I go through 10 gallium-doped crystals one by one, calculating the substitution energy with PET-OMat-S in UPET 0.3.1, until one is within 0.1 eV of 0.7 eV. The change in volume per atom of every candidate is known from earlier calculations. I list them here.

| candidate | crystal structure | defect | change in volume (%) |
|---|---|---|---|
| SiC | zinc blende | Ga-doped, cell of 54 atoms | 0.905 |
| Mg2Zn4Se3S3 | P3m1 | Ga-doped, cell of 36 atoms | 0.469 |
| Cu2ZnSnSe4 | I-42m | Ga-doped, cell of 32 atoms | −1.718 |
| FeNiB2 | Amm2 | Ga-doped, cell of 24 atoms | 2.732 |
| CoSi | P2_13 | Ga-doped, cell of 32 atoms | 0.874 |
| ZnSnSb2 | I-42d | Ga-doped, cell of 32 atoms | −1.594 |
| GeSnSe4 | I-4 | Ga-doped, cell of 30 atoms | −2.132 |
| ZrSi2Ge3N8 | Imm2 | Ga-doped, cell of 28 atoms | 0.498 |
| Sc2GeTe4 | I-4m2 | Ga-doped, cell of 35 atoms | 0.565 |
| Pt2Si | I4/mmm | Ga-doped, cell of 24 atoms | 0.564 |

For gallium-doped crystals, earlier results suggest that the substitution energy is mostly higher where the change in volume per atom is larger. I pick candidates on that basis.

I start with Ga-doped ZnSnSb2: 0.0 eV.

Too low. I switch to a larger change in volume per atom, choosing Ga-doped ZrSi2Ge3N8 at 0.498 %: 0.7 eV.

It matches 0.7 eV within the tolerance, so this is the crystal I wanted.